**Finding the share of Ni replaced by Pd that gives NiPtSi2 (Pm) a chosen lattice parameter b**

We want the share of Ni replaced by Pd at which NiPtSi2 (Pm) has a lattice parameter b of 3.519 Å, within 0.002 Å. To find it, runs are made with PET-OMat-S in UPET 0.3.1. The choice of settings is limited to 0, 25, 50, 75 and 100 %, and no further values can be calculated.

Starting at 25 %, we obtain 3.525 Å. That is too high, and one run does not show which way to go, so a second run is made at 75 %. It gives 3.566 Å. Since the last step took us the wrong way, the next run is on the other side, at 0 %. It yields 3.515 Å. The target of 3.519 Å lies between the results for 0 % and 25 %, which are neighbouring settings, yet neither result falls within the tolerance. The closer of the two is 0 %, with 3.515 Å. A straight line between the two results reaches the target at about 10 %.

Below, the runs just described are listed in the order in which they took place.

\begin{tabular}{lr}
\hline
share replaced (\%) & b (Å) \\
\hline
25 & 3.525 \\
75 & 3.566 \\
0 & 3.515 \\
\hline
\end{tabular}